### Finding the share of Te replaced by Se that gives Te (Pm-3m) the wanted density

At which share of Te replaced by Se does the density of Te (Pm-3m) reach 6.617 g/cm³, within 0.040 g/cm³? To answer this, we ran PET-OMAD-S calculations in UPET 0.3.1. Keep in mind that results exist only at 0, 37.5, 62.5, 87.5 and 100 %.

We start at 100 %, which gives 6.073 g/cm³. At the end of the range, the first run gave a value that is too low. That leaves settings on one side only. Next is 62.5 %, which gives 6.449 g/cm³. From the last two runs, a linear estimate gives roughly 46 %. The next run is at 37.5 %, the nearest available, and gives 6.628 g/cm³. That result is within the tolerance, which ends the search.

The table below lists every run from the text above, from first to last.

```
share replaced (%),density (g/cm³)
100,6.073
62.5,6.449
37.5,6.628
```